At which share of Te replaced by Se does the band gap of BaTe (rock salt) reach 1.54 eV, to within 0.01 eV? We answer this with PBEsol calculations in VASP. Only the settings 0, 25, 50, 75 and 100 % are available for runs.

At 25 %, the first result is 1.52 eV.

The value is below the target. Since one run gives no direction, we try 75 % next, which gives 1.70 eV.

Since the target falls between the runs at 25 % and 75 %, the next run is at 50 %, in between. The result is 1.57 eV.

Neither 25 % nor 50 % gives a result within the tolerance, although the target of 1.54 eV lies between them and no setting lies between the two. Of these, 25 % is closest, with 1.52 eV. Drawing a straight line between the two results, the target would be reached at about 35 %.